**Searching among crystals that contain phosphorus for a prescribed volume per atom**

The task is to find one of 13 crystals that contain phosphorus whose volume per atom is 23.03 Å³, within 0.60 Å³. The volume per atom is obtained from calculations with MACE-MPA-0 in MACE, made for a single candidate at a time.

Each candidate's mean atomic mass is known beforehand, as the following table shows.

| candidate | structure | mean atomic mass (u) |
|---|---|---|
| LaZn2PC | P4mm | 62.53 |
| AlGa5Sb3P3 | P3m1 | 69.48 |
| CrP | NiAs type | 41.48 |
| Ba3P6N8O6 | P-3 | 35.04 |
| AlIn3P4 | P3m1 | 61.92 |
| In3As2P | Imm2 | 87.55 |
| Ca3AsPO8 | R3m | 27.24 |
| GaIn2AsP2 | Imm2 | 72.71 |
| LaFe4P12 | Im-3 | 43.18 |
| In5As4P | Imm2 | 90.48 |
| In2BAsP2 | P3m1 | 62.89 |
| In3AsP2 | I-4m2 | 80.22 |
| YAl3P4 | Cm | 36.72 |

Earlier results for crystals that contain phosphorus show that those with a higher mean atomic mass mostly have a larger volume per atom as well, and this guides the choice among the candidates. We begin with CrP, for which the calculation gives 12.43 Å³. The value is below the target, and the next candidate is therefore GaIn2AsP2, whose mean atomic mass of 72.71 u is higher. Its result is 25.64 Å³. The last two results, read as a straight line, place the target at a mean atomic mass of about 66.54 u. This points to AlGa5Sb3P3, the nearest of the remaining candidates at 69.48 u, which gives 25.19 Å³. Since the result exceeds the target, we turn to a lower mean atomic mass and take LaZn2PC, with 62.53 u, which gives 18.28 Å³. A linear estimate through the last two points gives a mean atomic mass of about 67.31 u for the target. The remaining candidate closest to this is In2BAsP2, with 62.89 u, and the calculation gives 22.48 Å³. The value lies within the tolerance, so this is the crystal the search was meant to find.